Screening of crystals of space group P-4m2 for a chosen c-axis lattice thermal conductivity at 300 K

This search covers 11 crystals of space group P-4m2. It looks for a c-axis lattice thermal conductivity at 300 K of 67.5 W/(m K), within 6.0 W/(m K). Each run is a PET-OMat-S calculation in UPET 0.3.1 for a single candidate.

The Debye temperature of each candidate is known from earlier calculations. The values are listed below.

| candidate | elastic Debye temperature (K) |
|---|---|
| HgCdTe2 | 146 |
| SiC3 | 1399 |
| Mg2SeS | 290 |
| B2SbAs | 528 |
| AlBAs2 | 472 |
| ScAlGa2N4 | 595 |
| Al2AsP | 444 |
| In3AsP2 | 270 |
| ScAl5N6 | 802 |
| Cd2TeSe | 169 |
| ScInN2 | 403 |

Guide for the search: earlier results for crystals of space group P-4m2. In these, the c-axis lattice thermal conductivity at 300 K is mostly higher where the Debye temperature is higher.

First, B2SbAs is tried. Its c-axis lattice thermal conductivity at 300 K is 179.9 W/(m K). The last result is too high. A crystal with a lower Debye temperature is next. This is HgCdTe2, with a Debye temperature of 146 K. It gives 1.4 W/(m K). The target should lie near a Debye temperature of 287 K, by a straight line through the last two results. Mg2SeS has 290 K, the nearest value left. The calculation gives 13.9 W/(m K). Too low. The next pick is AlBAs2, whose Debye temperature is higher, at 472 K. It gives 68.9 W/(m K). This crystal is the one sought. The search ends after four runs.